Calculations with PBEsol in Quantum ESPRESSO 7.5 are used to determine the share of Sb replaced by As at which AlGaIn2Sb4 (Cm) has a lattice parameter c of 7.4540 Å, to within 0.0300 Å. No settings other than 0, 25, 50, 75 and 100 % were considered in the runs.

At 0 %, the initial run returns 7.7323 Å. Starting from an end setting, the search obtained a value above the target, so only settings on the opposite side remain under consideration. Of these, 50 % is taken next and gives 7.4725 Å. The value falls within the tolerance, and the search stops here, having used two runs.